Finding the strain along [010] under uniaxial stress that gives SiGe2C (Pmm2) the wanted mean nearest-neighbour distance

We seek the strain along [010] under uniaxial stress at which SiGe2C (Pmm2) attains a mean nearest-neighbour distance of 2.0773 Å to within 0.0008 Å, determining it through PBE calculations in the unnamed plane-wave code. In practice this question can only be addressed at -2, -1, 0, +1 and +2 %, since these are the only settings at which runs are possible.

The search begins at 0 %, where the result is 2.0812 Å. The result so far was too high, and since stretching a crystal usually moves its atoms apart, the next run used −2 %, which gave 2.0728 Å. Linear estimation from the two most recent results places the target near −0.9 %. The closest setting on offer is −1 %, where the result is 2.0769 Å. This lies within the tolerance, and the search ended there.